For Zr3HfO8 (I-42m), which pressure brings the density to 7.367 g/cm³, within 0.020 g/cm³? Each trial is an r2SCAN calculation in the unnamed code. The available settings are 0, 3, 6 and 12 GPa. There are no runs at any other setting.

We start at 0 GPa. That gives 7.137 g/cm³.
Current value: too low. The physics says that pressure raises the density, so the next setting is 6 GPa, and it yields 7.353 g/cm³.
This lies within the tolerance of the target, and the search is done.